For AlAs (zinc blende), we look for the biaxial strain in the (001) plane that brings the strain normal to the plane to -0.96 %, within 0.09 %. Each setting is calculated with PBE, using VASP 6.6.1. The available settings are -1, -0.5, +0.5 and +1 %. Runs at other values are not possible.

The first run, at +0.5 %, gives -0.47 %. Current value: too high. Because a crystal that is stretched in a plane usually gets thinner across it, the search moves toward +1 %. Result: -0.95 %. This is within the tolerance, so the search stops here.